### Finding a suitable volume per atom among crystals that contain germanium

Among 13 crystals that contain germanium, we look for one with a volume per atom of 20.07 Å³, within 0.70 Å³. The volume per atom is calculated with PBE using VASP, for one candidate after another.

For each candidate we already know the mean atomic mass, as the following table shows.

```
candidate    structure  mean atomic mass (u)
SiGe3O8           P2/m                    31
GeSnSb2          P-3m1                   109
SiGe4SnN8         C2/m                    39
MnPtGe        P6_3/mmc                   108
Si3Ge3C2           R3m                    41
ZrHfTiGeO8        Pmmm                    43
Y9V8Fe2Ge10       Immm                    71
Hf3SiGe2O12         P2                    50
HfGe3O8           Cmmm                    44
HfNbGe2O8        I-4m2                    45
HfSi2GeS8         P3m1                    47
Zr3TaSi2Ge2         Pm                    82
GePbAsN           P3m1                    92
```

In earlier results for crystals that contain germanium, the mean atomic mass and the volume per atom have mostly risen together, so that a higher mean atomic mass usually means a larger volume per atom. We follow this pattern when choosing the next candidate.

We begin with SiGe4SnN8. Its volume per atom comes out as 10.51 Å³. That is too low, so the next candidate should have a higher mean atomic mass: Y9V8Fe2Ge10, at 71 u. It gives 18.76 Å³. Joining the last two results with a straight line points to a mean atomic mass near 76 u. The closest remaining candidate is Zr3TaSi2Ge2, at 82 u, which yields 17.72 Å³. The rule of thumb does not hold for Zr3TaSi2Ge2, whose result lies further from the target. Clearly more than the mean atomic mass counts here, and we continue. As the value falls short of the target, a crystal with a higher mean atomic mass is chosen next. This is GePbAsN, at 92 u, and the result is 19.81 Å³. So the answer is GePbAsN, with a value of 19.81 Å³. The search needed four runs.